### Adjusting share of As replaced by P in ZnSnAs2 (I-42d) until the volume per atom matches the target

Target for ZnSnAs2 (I-42d): a volume per atom of 24.52 Å³, within 0.10 Å³. I change the share of As replaced by P and calculate each setting with r2SCAN in the unnamed plane-wave code. Runs are possible at 0, 25, 50, 75 and 100 % and at no other setting.

At 75 % the result is 23.24 Å³.

The value is below the target. To find out which way to move, I ran 100 %, which gives 22.60 Å³.

Drawing a straight line through the last two points puts the target near 25 %. At 25 %, the nearest available, the result is 24.58 Å³.

Close enough to 24.52 Å³. Search done.